# Nb2Se5 (I4/mmm): reaching a target change in volume per atom by varying the pressure

Here I looked for the pressure that gives Nb2Se5 (I4/mmm) a change in volume per atom of -2.246 %, allowing a deviation of 0.300 %. All runs used SevenNet-0 in SevenNet 0.13.0. Since the calculations can only be done at 1, 2, 3 and 4 GPa, the question really comes down to which of these settings gets closest.

The first run, at 2 GPa, gives -4.174 %.
Since the result falls short and one run says nothing about the direction, the next step is simply a test at 4 GPa. That gives -9.066 %.
From the last two runs, a linear estimate gives about 1.2 GPa. Taking the nearest available setting, 1 GPa, the result is -2.118 %.
This is close enough to the target of -2.246 %, and the search ends after three runs.